Goal for ZnTe (wurtzite): find the biaxial strain in the (0001) plane at which its volume per atom reaches 28.82 Å³, within 0.04 Å³. We calculate this with MACE-MPA-0+D3(BJ) in MACE 0.3.16. The available settings are limited to -0.5, 0, +0.5 and +1 %, and the answer must be sought among these.

First run at 0 %: 28.70 Å³. With the value too low and knowing that stretching a crystal usually gives it more volume, we step over to +1 %. That run gives 29.09 Å³.

Drawing a straight line through the last two points puts the target near +0.31 %. So next is +0.5 %: 28.89 Å³. Neither 0 % nor +0.5 % gets within the tolerance of the target, although 28.82 Å³ lies between their results and the two settings are neighbours. The nearer one is +0.5 %, with 28.89 Å³. A straight line through both results crosses 28.82 Å³ at about +0.32 %.